The task is to find, among 12 crystals that contain hafnium, a crystal with a longitudinal speed of sound of 7.61 km/s within 0.08 km/s. We calculate one candidate after another with MACE-MPA-0, using MACE. The table below lists the known mean atomic mass of each candidate.

```
candidate        structure  mean atomic mass (u)
HfV5CN5               P3m1                  42.9
HfIr2MoSi2          Pmn2_1                 119.2
Ba4ZrHf2TiO12       P4/mmm                  61.9
HfMoS3              P2_1/m                  74.1
HfTiSi2Ge2              C2                  71.3
ZrHfSiGeS8             I-4                  52.2
HfV2Co2             I4/mmm                  79.6
Sr2HfRuO6           P4/mmm                  55.1
HfN            zinc blende                  96.2
Ba2HfTe4            I4/mmm                 137.7
KYHf2O6             P4/mmm                  58.1
Sr2ZrHfO6             P4/m                  54.1
```

Among crystals that contain hafnium, a higher mean atomic mass mostly goes with a lower longitudinal speed of sound, according to earlier results. This guides which candidate I pick next.

For the first candidate, HfMoS3, we obtain 4.80 km/s. This is below the target, so we pick a crystal with a lower mean atomic mass next: HfV5CN5, with a mean atomic mass of 42.9 u. It gives 7.58 km/s. That is close enough to 7.61 km/s, and the search ends with this crystal.